### Screening of point defects in crystals that contain antimony for a target change in volume per atom

The aim of this search is to identify, among 15 point defects in crystals that contain antimony, one whose change in volume per atom equals -0.787 % to within 0.100 %. Each candidate was calculated individually with UPET at the PET-OMAD-S level. Earlier calculations provide the distance to the site's neighbours for every candidate. These values are collected in the following table.

```
candidate	crystal structure	defect	mean distance to neighbours (Å)
AlInSbAs	P3m1	Ge-doped, cell of 36 atoms	2.547
Al4Ga4Sb5As3	Cm	Zn-doped, cell of 32 atoms	2.552
LiSb	P4/mmm	Ga-doped, cell of 32 atoms	3.125
In4SbAs2N	Pmm2	12.5% C	2.193
AlGaInSb3	Cm	Si-doped, cell of 36 atoms	2.506
Sc6FeSb2	P-62m	Pb-doped, cell of 27 atoms	3.027
Ga3SbAs2	P3m1	Si-doped, cell of 24 atoms	2.399
Ta3Sb	Pm-3n	Pb-doped, cell of 32 atoms	2.961
In3Sb2As	P-3m1	P-doped, cell of 24 atoms	2.758
Al2SbAs	P-4m2	Pb-doped, cell of 32 atoms	2.813
Al3In4Sb7	Cm	Bi-doped, cell of 42 atoms	2.858
Al2Ga5Sb7	Imm2	Si-doped, cell of 28 atoms	2.612
Hf4CoIr3Sb4	P-43m	Te-doped, cell of 24 atoms	2.954
GaIn3Sb4	P3m1	25% Te	2.786
Ag2Au2PdSb	P-4m2	25% Cd	2.834
```

The choice of the next candidate draws on earlier results for point defects in crystals that contain antimony, in which a larger distance to the site's neighbours was mostly accompanied by a larger change in volume per atom.

Starting with Pb-doped Ta3Sb, the calculated change in volume per atom is 0.482 %. Being above the target, this result points to a smaller distance to the site's neighbours. P-doped In3Sb2As, with 2.758 Å, was therefore calculated next and gives -0.777 %. This crystal is therefore the one sought, and the search ends here.